This section describes a search among 16 crystals of two elements for a volume per atom of 22.4 Å³, with a tolerance of 1.0 Å³. Calculations are performed with PBE in VASP, one candidate at a time.

The candidates are listed below together with their mean atomic mass, which is known beforehand.

```
candidate             mean atomic mass (u)
PtS2 (P4_2/mmc)                       86.4
Zr3Sb4 (P-43m)                       108.7
GeSb2 (P6/mmm)                       105.4
Tl2Pb (antifluorite)                 205.3
PtRu2 (I4/mmm)                       132.4
HfPb2 (cubic Laves)                  197.6
GaH2 (fluorite)                       23.9
Ni4Cu (P6_3/mmc)                      59.7
NaB2 (cubic Laves)                    14.9
BP (I4cm)                             20.9
KF (Cmcm)                             29.0
BeTl2 (cubic Laves)                  139.3
SiC (I4/mmm)                          20.0
Ta4Mo (Im-3m)                        163.9
Mg2Br3 (P-3m1)                        57.7
Bi6Te (R-3m)                         197.4
```

For crystals of two elements, it is known from earlier results that a higher mean atomic mass is mostly accompanied by a larger volume per atom. This trend is used to select the next candidate.

1. The calculation of HfPb2 is carried out first and gives 28.6 Å³.
2. The last result exceeds the target. A candidate with a lower mean atomic mass is therefore calculated: Ta4Mo (163.9 u), which yields 21.8 Å³.

This is within the tolerance around the target of 22.4 Å³, so this crystal is the one sought. The search is ended after two runs.